**Dependence of the lattice parameter c of MoO2 (P4_2/mnm) on pressure**

This section determines the pressure for which the lattice parameter c of MoO2 (P4_2/mnm) is 3.194 Å within 0.001 Å. All runs use PBE in the unnamed plane-wave code. Runs are available at 0, 3, 6 and 9 GPa and at no intermediate or further settings.

The first run, at 0 GPa, gives 3.196 Å. It is known that pressure usually shortens the lattice parameters. With the current value too high, this points to 3 GPa as the next setting. The run gave 3.189 Å. Neither 0 GPa nor 3 GPa gives a result within the tolerance, although 3.194 Å lies between the two, and no setting lies between them. Of the two, 0 GPa is closer, with 3.196 Å. A linear estimate puts the target at about 0.9 GPa.